This search looks for a band gap of 1.3 eV, within 0.2 eV, among 11 crystals that contain boron, calculating one candidate at a time with PBE+D3(BJ) in VASP 6.6.1.

The table lists the volume per atom for each candidate, taken from earlier calculations.

| candidate | structure | volume per atom (Å³) |
|---|---|---|
| ZrB2 | P6/mmm | 10.02 |
| BN | P-3m1 | 9.34 |
| BN | R3m | 8.91 |
| TiB6 | P6/mmm | 9.05 |
| TiB4 | P6/mmm | 7.83 |
| BN | zinc blende | 5.86 |
| TiB | zinc blende | 14.74 |
| BN | Cmcm | 9.00 |
| BH12C3N | R3m | 7.77 |
| BH8C2N | P-1 | 7.95 |
| MgB2 | P6/mmm | 9.27 |

In earlier results for crystals that contain boron, those with a larger volume per atom mostly have a smaller band gap. The choice of candidate follows this trend. For BH8C2N, the first candidate, the band gap comes out as 5.4 eV. Above the target. Next is ZrB2, whose volume per atom is larger at 10.02 Å³, giving 0.0 eV. By a linear estimate from the last two results, the target lies near a volume per atom of 9.52 Å³. The closest candidate left is BN (P-3m1) (9.34 Å³), which yields 4.3 eV. After three runs, the search stops without a result. The results and the search rule place the wanted volume per atom between 9.34 Å³ and 10.02 Å³. None of the untried candidates lies in this interval. The nearest value came from ZrB2: 0.0 eV.